The aim is an in-plane stress of -1.039 GPa for TiNbTeSe3 (P3m1), with a tolerance of 0.200 GPa. The required biaxial strain in the (0001) plane is located by a series of rev-vdW-DF2 calculations in VASP 6.6.1. The settings considered here are restricted to -1.5, -0.75, +0.75 and +1.5 %.

A first calculation at +1.5 % gives 2.150 GPa. It is known that more stretching needs more tensile stress. With the current value too high, the calculation was therefore repeated at -0.75 %, which yielded -1.137 GPa. The target is thus reached within the tolerance, and the search was completed after two runs.